Tuning the volume per atom of TiPt (CsCl type) by pressure

The aim is to find the pressure at which the volume per atom of TiPt (CsCl type) reaches 15.755 Å³, within 0.040 Å³. This is determined from CHGNet 0.3.0 calculations in the chgnet package. Results can be obtained for 0, 3, 6 and 9 GPa, and for no setting in between or beyond.

The search begins at 6 GPa, which gives 15.417 Å³. The value so far is too low. Since pressure lowers the volume per atom, the next setting is 3 GPa, which gives 15.732 Å³. The result lies close enough to the target of 15.755 Å³, so no further run is needed.